Calculations with PBEsol in CP2K are used to determine the share of Te replaced by Se at which the density of TiSn3Te4S4 (C2/m) equals 5.24 g/cm³, within a tolerance of 0.02 g/cm³. The setup permits calculations at 0, 25, 50, 75 and 100 %, and no other values can be chosen.

The run at 75 % serves as a starting point and gives 4.91 g/cm³. The result falls short of the target. With only one run, the direction is not yet known, so 100 % is tried next, giving 4.78 g/cm³. A straight line through the last two runs reaches the target at about 12 %. The nearest available setting is 0 %, which gives 5.23 g/cm³. This agrees with the target of 5.24 g/cm³ within the tolerance, which concludes the search after three runs.

For reference, the following table summarises every run in the sequence in which it was performed.

```
share replaced (%)	density (g/cm³)
75	4.91
100	4.78
0	5.23
```